For GaSBr (Pmmn), we look for the strain along [010] under uniaxial stress at which the mean nearest-neighbour distance comes to 2.455 Å, within 0.001 Å. Each run is a calculation with SevenNet-0+D3(BJ) in SevenNet. Calculations are available only at the following settings: -3.6, -2.4, -1.2 and 0 %.

A first run at 0 % yields 2.437 Å. Since the first run already sat at one end of the range of settings and its value was too low, the remaining candidates all lie on one side of it. Of these, -1.2 % comes next, and it gives 2.442 Å. Taking the last two runs and joining them with a straight line, we expect the target at roughly -4.3 %. The closest available setting, -3.6 %, gives 2.455 Å. The search therefore ends after three runs, since the result is within the tolerance.